**Crystals of space group R3m that contain iodine screened by effective hole mass**

Goal: an effective hole mass of 0.23 mₑ, with a tolerance of 0.03 mₑ. Candidates: 10 crystals of space group R3m that contain iodine. Method: PBE in VASP, one crystal per run. For each candidate, earlier calculations have already given the minimum direct gap:

```
candidate	minimum direct gap (eV)
NaAgIBr	1.991
CaZnAsI	1.071
Sr2IBrCl2	4.240
KAgIBr	2.201
Mg2AsI	0.723
RbAgIBr	2.170
KIO3	2.546
Cs2HfI3Cl3	2.681
CsGeI3	1.018
CuAgIBr	0.671
```

Earlier results for crystals of space group R3m that contain iodine show that a larger minimum direct gap mostly goes with a larger effective hole mass. This guides the choice. To begin, Cs2HfI3Cl3 was calculated. It gives 0.88 mₑ. The last result is above the target, so the search moves to a smaller minimum direct gap. CsGeI3, with 1.018 eV, gives 0.18 mₑ. Joining the last two results by a straight line points to a minimum direct gap of roughly 1.137 eV. CaZnAsI lies nearest with 1.071 eV and yields 0.19 mₑ. The last result is below the target, so the search moves to a larger minimum direct gap. NaAgIBr, with 1.991 eV, gives 0.87 mₑ. No match was found. Given the rule that guided the search and the values found so far, the minimum direct gap of the wanted crystal should fall between 1.071 eV and 1.991 eV. Every untried candidate lies outside that range. The nearest value came from CaZnAsI, at 0.19 mₑ.